ZrSiO4 (I4_1/amd) and biaxial strain in the (110) plane: a step-by-step search for a wanted volume per atom

In this example we want to find the biaxial strain in the (110) plane at which the volume per atom of ZrSiO4 (I4_1/amd) comes to 11.584 Å³, within 0.020 Å³. We answer this with calculations using SevenNet-l3i5 in SevenNet. Only 0, +1.5, +3 and +4.5 % are available as settings for the runs, and any answer must be chosen from among them.

At +4.5 %, the starting point of the search, the result is 11.703 Å³. Because the current value is too high, we need to push it the other way. Here a basic physical fact helps: stretching a crystal usually gives it more volume. Following it, we choose +1.5 % and obtain 11.451 Å³.

A linear estimate from the last two runs points to roughly +3.1 %. The nearest setting we can use is +3 %, which gives 11.578 Å³. The result lies within the tolerance, which means the search is finished. Reaching 11.584 Å³ took three runs.